The task is to find the biaxial strain in the (001) plane that puts the in-plane stress of Si11Ge5 (Pm) at 1.559 GPa, with a tolerance of 0.200 GPa. We calculate with PBE, using CP2K. The available settings are -1, -0.5, +0.5 and +1 %. There are no runs at any other setting.

The first calculation, at +1 %, yields 1.893 GPa. Current value: too high. The physics says that more stretching needs more tensile stress, so the next setting is +0.5 %, and it yields 0.974 GPa. The search ends without a match. The target of 1.559 GPa falls between the results for +0.5 % and +1 %, which are neighbours, but both miss the tolerance. +1 % comes closest with 1.893 GPa. Interpolating linearly gives about +0.82 % for the target.